Which of 9 point defects in crystals that contain zinc has a defect formation energy of 3.0 eV, within 0.3 eV? Candidates are calculated one at a time with r2SCAN in VASP 6.6.1.

The table below lists the outward shift of the neighbours of each candidate, taken from earlier calculations.

```json
[
  {"candidate": "ZnCdTe2", "crystal structure": "P3m1", "defect": "Zn vacancy, cell of 35 atoms", "mean outward shift of neighbours (Å)": -0.080},
  {"candidate": "Zn2CdTe3", "crystal structure": "P3m1", "defect": "Zn-on-Cd antisite, cell of 24 atoms", "mean outward shift of neighbours (Å)": -0.137},
  {"candidate": "Mg4ZnO5", "crystal structure": "C2/m", "defect": "Zn-on-Mg antisite (site 2 of 2), cell of 30 atoms", "mean outward shift of neighbours (Å)": 0.028},
  {"candidate": "Zn2SeS", "crystal structure": "P-4m2", "defect": "Se vacancy, cell of 31 atoms", "mean outward shift of neighbours (Å)": -0.169},
  {"candidate": "Zn4TeSeS2", "crystal structure": "P3m1", "defect": "Te vacancy (site 1 of 2), cell of 47 atoms", "mean outward shift of neighbours (Å)": -0.374},
  {"candidate": "MgZnSiO4", "crystal structure": "Cm", "defect": "Si vacancy (site 2 of 2), cell of 27 atoms", "mean outward shift of neighbours (Å)": 0.322},
  {"candidate": "ScZn", "crystal structure": "CsCl type", "defect": "Zn vacancy, cell of 31 atoms", "mean outward shift of neighbours (Å)": -0.058},
  {"candidate": "MgZn5O6", "crystal structure": "R3", "defect": "Zn vacancy (site 2 of 3), cell of 23 atoms", "mean outward shift of neighbours (Å)": 0.206},
  {"candidate": "ZnGa2O4", "crystal structure": "spinel", "defect": "Ga vacancy, cell of 27 atoms", "mean outward shift of neighbours (Å)": 0.180}
]
```

The choice was guided by earlier results for point defects in crystals that contain zinc, in which a larger outward shift of the neighbours mostly comes with a higher defect formation energy. For the first candidate, the Zn vacancy in MgZn5O6, the result is 6.3 eV. The result is too high, so a crystal with a smaller outward shift of the neighbours is chosen next: the Zn-on-Mg antisite in Mg4ZnO5, with 0.028 Å. It gives 3.0 eV. This is the crystal being searched for, and the search ends after two runs.